Which of 14 crystals that contain indium has an effective hole mass of 2.95 mₑ, within 0.09 mₑ? Candidates were calculated one at a time using mBJ in VASP 6.6.1. The structures were not relaxed in these runs. They had been relaxed earlier with r2SCAN.

Values of band gap for all candidates, taken from previous calculations, were as follows.

```
candidate           band gap (eV)
ScAl3In4N8 (Pm)              1.97
AlIn3Sb2P2 (Cmm2)            0.72
AlGa6InN8 (Cm)               2.58
In2BN3 (P6_3mc)              1.27
Ga3InHg2Se8 (C2)             1.76
AlInHgTe2S2 (C2)             1.58
InAsS4 (I-4)                 2.86
Rb2KInF6 (Fm-3m)             8.74
AlGa4InN6 (P3)               2.90
GaIn4Sb5 (I-4)               0.37
Lu3Al4InO12 (R3)             5.16
InAs (zinc blende)           0.55
Y2GaIn3N6 (Cm)               1.94
InTlTeS4 (I-4)               1.50
```

Earlier results for crystals that contain indium showed that those with a larger band gap mostly had a larger effective hole mass. This trend was used to choose the next candidate. Run one was done for Lu3Al4InO12 and gave 2.44 mₑ. Too low. The next candidate, Rb2KInF6, had a larger band gap (8.74 eV) and gave 3.00 mₑ. This crystal satisfied the criterion, and the search was closed.